**Matching a desired minimum direct gap within crystals that contain oxygen**

A minimum direct gap of 1.2 eV, within 0.1 eV, was sought among 11 crystals that contain oxygen by calculating one candidate at a time with PBE+D2 in Quantum ESPRESSO 7.5. Before the present calculations, all structures had been relaxed using PBE.

Each candidate's mean atomic mass, known beforehand, is shown below.

```
candidate	mean atomic mass (u)
Mg4ZnO5 (I4/mmm)	24.3
CaSnB2O6 (R-3)	27.6
KLiNb2O6 (R3)	32.8
NbCuO3 (R-3)	40.9
NaCu7O4 (C2/m)	44.3
Sc2O3 (R-3c)	27.6
Sc3GaO6 (R3)	30.1
Ag2PdP2O7 (C2/c)	41.3
KNbO3 (R3m)	36.0
ScGaO3 (R-3)	32.5
SiO2 (P6_222)	20.0
```

The selection was guided by earlier results for crystals that contain oxygen, in which a higher mean atomic mass is mostly accompanied by a smaller minimum direct gap.

The search was begun with SiO2, for which 5.8 eV was obtained. The target having been exceeded, Ag2PdP2O7 was chosen for its higher mean atomic mass of 41.3 u. Its calculation gave 1.2 eV. The result matches the target of 1.2 eV, and the search among the crystals was ended.